The task is to find the biaxial strain in the (001) plane that brings the in-plane stress of Mg2ZnCdS4 (I-42m) to 0.70 GPa, within 0.10 GPa, using PBE in Quantum ESPRESSO. Our options for the calculation are -2.4, -1.2, +1.2 and +2.4 %. Any answer has to be one of these.

At +2.4 %, the first calculation comes out at 1.27 GPa.
We are too high at this point. The physics helps here: more stretching needs more tensile stress. So we move to −1.2 %, and that gives −0.68 GPa.
From a linear estimate based on the last two runs, the target should be near +1.3 %, so the next run is at +1.2 %, the nearest available, giving 0.67 GPa.
That is within the tolerance, so we stop.

Here are all the runs from above, listed in the order they were done.

| strain (%) | in-plane stress (GPa) |
|---|---|
| 2.4 | 1.27 |
| −1.2 | −0.68 |
| 1.2 | 0.67 |